Sought is a crystal among 15 crystals of space group R3 whose effective hole mass is 0.84 mₑ (within 0.07 mₑ). Candidates are calculated one after the other with LDA, using VASP 6.6.1.

From earlier calculations, the following values of minimum direct gap are available for the candidates:

```
candidate,minimum direct gap (eV)
Zn4CdSnO6,1.6
Cd6TeSe5,0.4
HfPbBi2O6,2.3
Al3BiO6,2.8
Li2TaSbO6,3.6
Li7TaS6,1.2
MgZn4CdO6,0.9
MgZnSi2O6,5.0
AlGa2InS6,1.2
Al3GaSe6,0.8
LuAlGa2S6,1.2
Zn6TeSe5,1.2
La2SnPbO6,2.7
Al3GaS6,2.1
TiMn2SnO6,0.5
```

The candidates were chosen with the help of a trend seen in earlier results for crystals of space group R3: where the minimum direct gap is larger, the effective hole mass is mostly larger as well. The search is started with Al3GaS6. Its effective hole mass is found to be 0.64 mₑ. With the result below the target, HfPbBi2O6 is calculated next, as its minimum direct gap of 2.3 eV is larger. This yields 0.85 mₑ. This crystal is therefore the one that was sought, and the search ends after two runs.